Searching crystals of space group Amm2 for a specified band gap

Among 16 crystals of space group Amm2, one with a band gap of 2.73 eV to within 0.10 eV is sought. Candidates are calculated one after another, using PBEsol in CP2K 2026.2. The candidates and their mean nearest-neighbour distance, known from earlier calculations, are as follows.

| candidate | mean nearest-neighbour distance (Å) |
|---|---|
| Zr3Ru2MoSi3 | 2.57 |
| YTaPt2 | 2.75 |
| Ni3PtSi2Ge2 | 2.40 |
| Hf3SnO8 | 2.04 |
| BaCaSn2O6 | 2.17 |
| HfGeO3 | 1.97 |
| Sr2TiPbO6 | 2.07 |
| Zr3TiO8 | 2.01 |
| Sr2ZrSnO6 | 2.21 |
| HfNbSi4 | 2.54 |
| SrZr2PbO6 | 2.14 |
| TaVWN3 | 2.14 |
| SnPbSb2Cl2O4 | 2.43 |
| KZr2AlO6 | 1.97 |
| Ta2Au2P3Cl3 | 2.46 |
| Ga4Sb3P | 2.53 |

For crystals of space group Amm2, earlier results indicate that the band gap is mostly smaller where the mean nearest-neighbour distance is larger. This trend is used to select the next candidate. The first candidate is YTaPt2, with a calculated band gap of 0.00 eV. This is below the target, so a crystal with a smaller mean nearest-neighbour distance is taken next: Sr2ZrSnO6, with a mean nearest-neighbour distance of 2.21 Å. It gives 2.20 eV. The last two results, taken on a straight line, reach the target at a mean nearest-neighbour distance of approximately 2.08 Å. The candidate closest to this value is Sr2TiPbO6 (2.07 Å), for which the result is 0.90 eV. The result for Sr2TiPbO6 moved away from the target, contrary to the rule of thumb, so the mean nearest-neighbour distance alone does not determine the outcome. The search continues. Since the value falls short of the target, the search moves to a smaller mean nearest-neighbour distance and takes KZr2AlO6 (1.97 Å). Its result is 3.23 eV. From the last two results, a linear estimate locates the target at a mean nearest-neighbour distance of about 1.99 Å. Zr3TiO8, at 2.01 Å, is the closest candidate left and gives 2.73 eV. The result agrees with the target of 2.73 eV within the tolerance, and this crystal is therefore the one that was sought.